### Locating the pressure at which Co3Ni2Pd5 (P3m1) attains a required density

The aim here is to find the pressure for which Co3Ni2Pd5 (P3m1) has a density of 10.9 g/cm³, to within 0.1 g/cm³. Calculations were carried out with LAMMPS at the EAM level. Runs are available at 0, 2.5, 5 and 7.5 GPa and at no other settings.

We began at 5 GPa, which yields 10.7 g/cm³.

Because pressure raises the density, a result that is too low points towards 7.5 GPa. The calculation at that setting gives 10.9 g/cm³.

This lies within the tolerance, and the search ends here.